Which of the crystals that contain gallium has the wanted volume per atom

This entry records a search among 16 crystals that contain gallium for a volume per atom of 26.52 Å³, within 0.70 Å³. I run PET-OMat-S+D3(BJ) in UPET 0.3.1 for one candidate at a time.

Below are the candidates with their known mean atomic mass.

<table>
<tr><th>candidate</th><th>mean atomic mass (u)</th></tr>
<tr><td>AlGaIn2As4 (P-4m2)</td><td>78.3</td></tr>
<tr><td>Ga3InN4 (Amm2)</td><td>47.5</td></tr>
<tr><td>AlGa4In3Te8 (P3m1)</td><td>104.4</td></tr>
<tr><td>Ga3TlGe4Te4 (Cm)</td><td>101.2</td></tr>
<tr><td>Ga2TeSe2 (P1)</td><td>85.0</td></tr>
<tr><td>ScGaO3 (P6_3/mmc)</td><td>32.5</td></tr>
<tr><td>Al6GaAs7 (I-4m2)</td><td>54.0</td></tr>
<tr><td>Sc2Ga3InN6 (P3m1)</td><td>41.5</td></tr>
<tr><td>GaIn2As3 (Cc)</td><td>87.4</td></tr>
<tr><td>GaIn2N3 (I-4m2)</td><td>56.9</td></tr>
<tr><td>GaH3O3 (P2_1/c)</td><td>17.2</td></tr>
<tr><td>GaBAsN (Amm2)</td><td>42.4</td></tr>
<tr><td>Al2GaIn2N5 (Cm)</td><td>42.3</td></tr>
<tr><td>Ga2SeS (P3m1)</td><td>62.6</td></tr>
<tr><td>AlGaIn2P4 (P-42m)</td><td>56.3</td></tr>
<tr><td>Y2ScGaN4 (C2/m)</td><td>43.6</td></tr>
</table>

In earlier results for crystals that contain gallium, the mean atomic mass and the volume per atom mostly rise together, with a higher mean atomic mass usually meaning a larger volume per atom. This guides my choice.

My first calculation is for Sc2Ga3InN6. The result is 10.64 Å³. That is too low, so I take a crystal with a higher mean atomic mass: GaIn2As3, with 87.4 u. It gives 26.57 Å³. I stopped here, since this crystal fits the target of 26.52 Å³.